A search among crystals that contain germanium for a given minimum direct gap: progress report

This search covers 10 crystals that contain germanium. The aim is a minimum direct gap of 0.5 eV, with a tolerance of 0.1 eV, and the minimum direct gap is computed with LDA in FLEUR for one candidate at a time. We did not relax the structures with the same method. They had been relaxed with rev-vdW-DF2 before these calculations. The candidates and their known mean atomic mass are listed in the table.

| candidate | mean atomic mass (u) |
|---|---|
| GeSnSe2 (Cmc2_1) | 87 |
| ZnGeO2 (P4mm) | 43 |
| Ge3TeSeS (P3m1) | 76 |
| GeSn3O4 (Cm) | 62 |
| Sc2Ge2Se5 (P-3m1) | 70 |
| GeSnSb2Te5 (R3m) | 119 |
| GeSe (wurtzite) | 76 |
| GeBi2Sb2I2 (R-3m) | 141 |
| GeSnBi4Se8 (C2/m) | 119 |
| GeBi3SbTe7 (P3m1) | 143 |

A useful guide comes from earlier results for crystals that contain germanium: where the mean atomic mass is higher, the minimum direct gap is mostly smaller.

The search begins with ZnGeO2, with a minimum direct gap of 2.0 eV.

The target lies lower, so we went to a crystal with a higher mean atomic mass: GeSnSb2Te5, at 119 u, which gives 0.3 eV.

Too low. We therefore moved to a lower mean atomic mass and took GeSnSe2, with 87 u. It yields 0.3 eV.

The result is below the target, which points to a crystal with a lower mean atomic mass. Next is Ge3TeSeS (76 u), giving 0.5 eV.

That matches the target of 0.5 eV within the tolerance, and the search ends after four runs.